The question addressed here is which of 11 crystals of four elements reaches a transverse speed of sound of 4.284 km/s, allowing a deviation of 0.070 km/s. Candidates were calculated singly with MACE-MPA-0+D3(BJ) in MACE 0.3.16. Each candidate is listed below together with its known mean atomic mass.

| candidate | structure | mean atomic mass (u) |
|---|---|---|
| CdAgPO4 | Cmcm | 45 |
| AlGaInSb3 | P3m1 | 96 |
| SrMnSeO6 | P312 | 35 |
| CsRbMnF6 | F-43m | 43 |
| ZnCdSiO4 | Pmma | 39 |
| Sr2YFeO6 | Fm-3m | 42 |
| Rb2KNaS6 | Cm | 43 |
| HfTiSn2S8 | C2/m | 60 |
| Ca2TiSnO6 | Fm-3m | 34 |
| MgSc4ZnO8 | F-43m | 28 |
| Li2HgSiTe4 | I-42m | 94 |

Within crystals of four elements, the mean atomic mass and the transverse speed of sound have mostly moved in opposite directions in earlier results, those with a higher mean atomic mass having a lower transverse speed of sound. The next candidate is chosen accordingly.

For SrMnSeO6, the first candidate, the calculated transverse speed of sound is 3.269 km/s. The next candidate is MgSc4ZnO8, selected for its lower mean atomic mass of 28 u, since the previous value was too low. Its result is 4.286 km/s. The result falls within the tolerance, so this crystal is the one that was looked for, and the search ends after two runs.